The aim is to identify, among 9 crystals of space group R-3m that contain carbon, a crystal with a formation energy within 0.050 eV/atom of -0.531 eV/atom. The formation energy is obtained with PBEsol in Quantum ESPRESSO for a single candidate at a time.

The table below gives, for each candidate, the mean nearest-neighbour distance obtained in earlier calculations.

```json
[
  {"candidate": "ZrNbC2", "mean nearest-neighbour distance (Å)": 2.2581},
  {"candidate": "V2SiC", "mean nearest-neighbour distance (Å)": 2.1517},
  {"candidate": "Zr5CN4", "mean nearest-neighbour distance (Å)": 2.2798},
  {"candidate": "Y2CF", "mean nearest-neighbour distance (Å)": 2.4633},
  {"candidate": "Ta2CrC2", "mean nearest-neighbour distance (Å)": 2.1122},
  {"candidate": "CoAuC4", "mean nearest-neighbour distance (Å)": 1.9889},
  {"candidate": "Nb5CN4", "mean nearest-neighbour distance (Å)": 2.1841},
  {"candidate": "Nb2SiC", "mean nearest-neighbour distance (Å)": 2.3117},
  {"candidate": "Ta2SiC", "mean nearest-neighbour distance (Å)": 2.3079}
]
```

Among crystals of space group R-3m that contain carbon, a larger mean nearest-neighbour distance has generally gone together with a lower formation energy in earlier results, and the search makes use of this.

The first candidate is Nb5CN4, for which the formation energy comes out as -1.100 eV/atom. Since the value is too low, Ta2CrC2 is calculated next, its mean nearest-neighbour distance (2.1122 Å) being smaller. The result is -0.329 eV/atom. The last two results, joined by a straight line, suggest a mean nearest-neighbour distance of about 2.1310 Å. Among the candidates not yet calculated, V2SiC (2.1517 Å) is closest. It gives -0.524 eV/atom. Since this result is within the tolerance, the crystal in question is the one looked for.